To find a crystal with a longitudinal speed of sound of 16.07 km/s (within 0.40 km/s) among 9 crystals that contain nitrogen, I ran rev-vdW-DF2 calculations in Quantum ESPRESSO, one candidate after another.

Here are the volumes per atom of the candidates, as known from previous calculations:

| candidate | volume per atom (Å³) |
|---|---|
| AlN (zinc blende) | 10.6 |
| AlBN2 (Cm) | 9.1 |
| AlBN2 (Pm) | 9.6 |
| BN (zinc blende) | 5.9 |
| BN (wurtzite) | 5.9 |
| AlN (NiAs type) | 8.6 |
| InBAsN (Amm2) | 19.8 |
| GaBAsN (Amm2) | 16.7 |
| AlBAsN (Amm2) | 16.5 |

Within crystals that contain nitrogen, earlier results point to a lower longitudinal speed of sound for those with a larger volume per atom in most cases, so I used that as a guide. For AlN (zinc blende), the first candidate, the longitudinal speed of sound came out as 10.58 km/s. The value falls short, which calls for a smaller volume per atom. BN (zinc blende), with 5.9 Å³, gave 15.98 km/s. So this is the crystal in question, and the search ended after two runs.